## Screening crystals that contain indium for a given value of maximum zone-centre phonon frequency without LO shift

One candidate at a time, MACE-MPA-0 calculations in MACE 0.3.16 give the maximum zone-centre phonon frequency without LO shift of 9 crystals that contain indium, with the aim of reaching 589.4 cm⁻¹ within 10.0 cm⁻¹. Values of the mean nearest-neighbour distance for all candidates come from earlier calculations and are shown here.

| candidate | mean nearest-neighbour distance (Å) |
|---|---|
| LiInS2 (Pna2_1) | 2.4733 |
| YGaInN3 (P3m1) | 2.2802 |
| Sc2AlInS6 (R3) | 2.4726 |
| LaInPdO4 (I4mm) | 2.1747 |
| MgInAgSe3 (Cm) | 2.6008 |
| InBSb2 (Cm) | 2.3206 |
| YIn2N3 (P-3m1) | 2.3880 |
| GaIn2Sb3 (P3m1) | 2.7758 |
| Lu2GaInO6 (P-6m2) | 2.0688 |

Since earlier results for crystals that contain indium show that those with a larger mean nearest-neighbour distance mostly have a lower maximum zone-centre phonon frequency without LO shift, the mean nearest-neighbour distance of each candidate offered a guide to where its maximum zone-centre phonon frequency without LO shift would lie. Starting with MgInAgSe3, the calculation gives 264.0 cm⁻¹. The result is too low. Turning to a smaller mean nearest-neighbour distance, the next candidate is LaInPdO4 (2.1747 Å), which gives 591.1 cm⁻¹. This is the crystal sought, since its result meets the target of 589.4 cm⁻¹.